# Searching films that contain tantalum for a target density of states near the Fermi level

The aim was to find, among 10 films that contain tantalum, a crystal whose density of states near the Fermi level equals 0.846 states/eV per atom to within 0.020 states/eV per atom. Each candidate was calculated in turn using LDA in Quantum ESPRESSO.

The table below gives the mean nearest-neighbour distance of every candidate as known from previous calculations.

| candidate | crystal structure | film | mean nearest-neighbour distance (Å) |
|---|---|---|---|
| Ta5VC6(100) | C2/m | 13.2 Å | 2.119 |
| TaNbC2(11-20) | R-3m | 6.2 Å | 2.102 |
| Ta2VC3(001) | Immm | 13.7 Å | 2.112 |
| Ta2Si(101) | I4/mcm | 5.8 Å | 2.538 |
| TiTaWMo(010) | Cmm2 | 6.8 Å | 2.668 |
| Ta2NbN3(010) | Ima2 | 13.4 Å | 2.032 |
| HfTaN2(11-20) | P-6m2 | 6.0 Å | 2.072 |
| Ta2Nb2BC(10-10) | P-3m1 | 8.1 Å | 2.155 |
| TaAl2Ni(100) | I-4m2 | 7.5 Å | 2.485 |
| TaRuO4(100) | Cmmm | 12.8 Å | 1.936 |

Among films that contain tantalum, earlier results show that a larger mean nearest-neighbour distance generally goes with a higher density of states near the Fermi level. This trend guided the choice of candidates.

The search started with Ta2Nb2BC(10-10), yielding 0.805 states/eV per atom. To raise the value, a candidate with a larger mean nearest-neighbour distance was selected. TaAl2Ni(100), with 2.485 Å, gave 0.772 states/eV per atom. Against expectation, TaAl2Ni(100) took the value further from the target. The mean nearest-neighbour distance therefore does not determine the outcome on its own, and the search proceeded. To raise the value, a candidate with a larger mean nearest-neighbour distance was selected. Ta2Si(101), with 2.538 Å, gave 0.845 states/eV per atom. As the value lies within the tolerance, this is the crystal sought, found after three runs.